The aim was to identify, among 12 indium-doped crystals that contain tin, a crystal whose substitution energy is 0.7 eV to within 0.1 eV, with each candidate calculated in turn by PBE in VASP 6.6.1.

The distance to the site's neighbours of each candidate is known from earlier calculations and is listed in the following table.

```
candidate,crystal structure,defect,mean distance to neighbours (Å)
ZrSn2S6,–,"In-doped, sheet, cell of 27 atoms",2.6696
Si5Sn,P2/m,"In-doped, cell of 24 atoms",2.6164
Ba2SnO4,Pbam,"In-doped, cell of 28 atoms",2.2967
PtSnSe4,Imma,"In-doped, cell of 24 atoms",2.7915
TiSnO4,I-4m2,"In-doped, cell of 30 atoms",2.1728
Ni2AuSn,P4/mmm,"In-doped, cell of 32 atoms",2.7981
HfSnO4,Pmn2_1,"In-doped, cell of 24 atoms",2.1737
Si4Ge5Sn2C,Cm,"In-doped, cell of 24 atoms",2.2574
Si5SnC6,P3m1,"In-doped, cell of 36 atoms",2.1896
GeSnSe4,I-4,"In-doped, cell of 30 atoms",2.6359
HfNiSn,half-Heusler,"In-doped, cell of 24 atoms",2.6722
Si7Sn,P-43m,"In-doped, cell of 32 atoms",2.5365
```

Earlier results for indium-doped crystals that contain tin show that those with a larger distance to the site's neighbours mostly have a lower substitution energy. This guides the choice among the candidates.

The search starts with In-doped HfSnO4, which yields a substitution energy of 2.1 eV. Being too high, this led us to a candidate with a larger distance to the site's neighbours, namely In-doped Si7Sn (2.5365 Å), for which the calculation gives 0.7 eV. This crystal is therefore the one that was looked for, and the search ends after two runs.